We searched for the biaxial strain in the (001) plane that brings the mean nearest-neighbour distance of TiFe2Sn (Heusler) to 2.581 Å within 0.002 Å, using PBEsol in GPAW. Runs are available only at -2.4, -1.6, -0.8 and 0 %.

The first run, at −2.4 %, gives 2.560 Å. The current value is too low. Stretching a crystal usually moves its atoms apart, so −0.8 % is the next choice, and it gives 2.576 Å. A straight line through the last two runs reaches the target near −0.30 %. The nearest available setting, 0 %, gives 2.584 Å. The target of 2.581 Å falls between the results for −0.8 % and 0 %, two adjacent settings, and neither result is within tolerance. So no setting fits. The closest is 0 % (2.584 Å), and a straight line between the two meets the target at roughly −0.30 %.